Sought is the one among 13 crystals of four elements whose maximum zone-centre phonon frequency without LO shift equals 651.0 cm⁻¹ within 30.0 cm⁻¹. Each candidate is calculated in turn with SevenNet-0 using SevenNet 0.13.0.

Below, each candidate appears with its known mean atomic mass.

| candidate | mean atomic mass (u) |
|---|---|
| LaCdCuPd (F-43m) | 105 |
| KHf2BiO6 (Amm2) | 70 |
| Zr3NbGe2C2 (Cmm2) | 67 |
| Zr3Ni2RuSi3 (P3m1) | 64 |
| AlInCdO4 (R3m) | 45 |
| Sc3InBN5 (R3m) | 33 |
| LaNbSn2O6 (P4/mmm) | 57 |
| LaMgTiO4 (I4mm) | 39 |
| Sr2RuPbO6 (P4/mmm) | 58 |
| KBaI2Br (P4/mmm) | 102 |
| Li2NbSbO6 (Amm2) | 32 |
| Ga2In2SiO8 (C2/m) | 40 |
| Sr2TiPbO6 (Fm-3m) | 53 |

Earlier results for crystals of four elements show that those with a higher mean atomic mass mostly have a lower maximum zone-centre phonon frequency without LO shift. This guides the choice of candidates.

A first calculation, for LaCdCuPd, yields a maximum zone-centre phonon frequency without LO shift of 104.1 cm⁻¹. For Sr2TiPbO6, chosen for its lower mean atomic mass of 53 u after a result that was too low, the calculation gives 772.2 cm⁻¹. According to a straight line through the last two results, the target corresponds to a mean atomic mass near 62 u. Zr3Ni2RuSi3, whose mean atomic mass of 64 u is closest among those left, yields 315.6 cm⁻¹. Next is LaNbSn2O6, with a mean atomic mass of 57 u, closest among the remaining candidates to the estimate of 56 u from a straight line through the last two results. It gives 771.1 cm⁻¹. The last two results, joined by a straight line, point to a mean atomic mass of about 59 u. Taking Sr2RuPbO6 (58 u), the closest remaining, gives 661.5 cm⁻¹. The target of 651.0 cm⁻¹ is met within the tolerance by this crystal, and no further candidates are needed.